# Search among crystals of space group F-43m for a specified density

Target: a density of 4.057 g/cm³, within 0.200 g/cm³, among 14 crystals of space group F-43m. Each candidate is calculated in turn with PET-OMat-S in UPET. The mean atomic mass of every candidate is already known and is listed below.

```
candidate  mean atomic mass (u)
MnCoAgGe                     74
ZnSO4                        27
V4GeS8                       41
NiCu2Ag                      73
Li2CuPb                      71
ZnFeCo4S8                    44
LiMgAuSn                     87
Li2AuSn                      82
LaLuCrGa6                    87
CoNi2Cu                      60
ZnCr4CdS8                    46
MnAlCoSn                     65
TiNiRuW                      98
Ta4GaSe8                    110
```

Within crystals of space group F-43m, the mean atomic mass and the density have tended to rise together: those with a higher mean atomic mass mostly have a higher density. This informs the choice.

Starting with LaLuCrGa6 gives a density of 7.504 g/cm³. That is too high, so a crystal with a lower mean atomic mass is next: CoNi2Cu, with a mean atomic mass of 60 u. It gives 8.966 g/cm³. Against expectation, CoNi2Cu lands further from the target. Mean atomic mass alone does not decide the outcome, and the search goes on. Next, ZnSO4, picked for its lower mean atomic mass of 27 u because the last value was too high. It returns 2.212 g/cm³. Linear estimate from the last two results: a mean atomic mass of about 36 u. The closest candidate left is V4GeS8, at 41 u, which yields 3.887 g/cm³. Since this crystal fits, the search stops after four runs.